### Finding the share of S replaced by Se that gives TiS (NiAs type) a target distance to the site's neighbours

Using PBEsol in the unnamed plane-wave code, the share of S replaced by Se was adjusted from run to run to bring the distance to the site's neighbours of TiS (NiAs type) to 2.5213 Å, within 0.0010 Å. The available settings are limited to 0, 4.17, 6.25 and 12.5 %.

Starting at 4.17 %, the value obtained is 2.5137 Å. The result is under the target, but one run alone gives no direction. At 6.25 %, the value is 2.5176 Å. The change was in the right sense but insufficient, so 12.5 % is tried, with a result of 2.5206 Å. This meets the target within the tolerance, and the search finished after three runs.

For reference, the runs are summarised below in the order in which they were performed.

```
share replaced (%)  mean distance to neighbours (Å)
4.17                                         2.5137
6.25                                         2.5176
12.5                                         2.5206
```